We search 10 crystals of space group P-3m1 for one whose density equals 3.188 g/cm³ within 0.200 g/cm³. Each candidate requires a calculation with WC, carried out in SIESTA.

The following table gives the known mean atomic mass of every candidate.

```
candidate,mean atomic mass (u)
InAgSn2,115.03
Pb3Te2S,151.48
BaAu2SnO4,89.25
KLiCu2Te2,71.39
RbLiCu2Te2,79.12
AuPdSn2,135.20
LuF3,57.99
ZrWN2,75.77
Zr2NbN3,52.90
HfSiO4,45.10
```

In earlier results for crystals of space group P-3m1, the mean atomic mass and the density mostly rise together: a higher mean atomic mass goes with a higher density. This is used to select the next candidate.

Starting with RbLiCu2Te2, the density is found to be 5.529 g/cm³. The value is above the target, which points to a lower mean atomic mass. Accordingly, HfSiO4 (mean atomic mass 45.10 u) is calculated and gives 3.324 g/cm³. This crystal is therefore the one that was sought, and the search ends here.